Target for this search: a minimum direct gap of 2.35 eV, within 0.10 eV, among 13 crystals that contain germanium. The candidates are calculated one by one with PBEsol in VASP 6.6.1. Earlier calculations provide the mean nearest-neighbour distance for every candidate, as given in the following table.

```
candidate            structure  mean nearest-neighbour distance (Å)
Si3Ge2PbN8                  Pm                                 1.79
Hf2NiPtGe2               P-4m2                                 2.55
CsGeCl3       cubic perovskite                                 2.82
SiGe2Sn3N8                  Pm                                 1.87
GeSnO3        cubic perovskite                                 2.17
SiGeSnO6                    P1                                 1.71
Si2GeSnO8                I-4m2                                 1.70
Zr2SiGeO8                   P3                                 1.73
Si11Ge                      Cm                                 2.35
Cd3SiGe2N6                C2/m                                 2.08
HfGe2SnO8                  I-4                                 1.84
Mg2Cd2SiGeO8              Imm2                                 1.85
Si6GeC5                     R3                                 1.94
```

Previous results for crystals that contain germanium point to an opposing tendency, namely that a larger mean nearest-neighbour distance mostly accompanies a smaller minimum direct gap. This informs the choice. Starting with Hf2NiPtGe2, the result was 0.64 eV. Too low. Following the rule of thumb, Cd3SiGe2N6 was chosen next for its smaller mean nearest-neighbour distance of 2.08 Å, and it gave 1.34 eV. The result falls short of the target. The next candidate is therefore Zr2SiGeO8, whose mean nearest-neighbour distance is smaller at 1.73 Å. Its result was 4.72 eV. The straight line through the two latest results met the target at a mean nearest-neighbour distance of about 1.98 Å, and Si6GeC5, at 1.94 Å, was the nearest candidate left. It gave 1.60 eV. Drawing a straight line through the previous two results pointed to a mean nearest-neighbour distance of about 1.89 Å. Among those left, SiGe2Sn3N8 (1.87 Å) was closest. Its result was 1.04 eV. Against expectation, SiGe2Sn3N8 gave a result further from the target. The mean nearest-neighbour distance does not account for everything, and the search goes on. As the value is too low, the search moved to a smaller mean nearest-neighbour distance, choosing HfGe2SnO8 (1.84 Å). The calculation gave 2.42 eV. The result matches the target of 2.35 eV, so this is the crystal that was looked for. The search took six runs.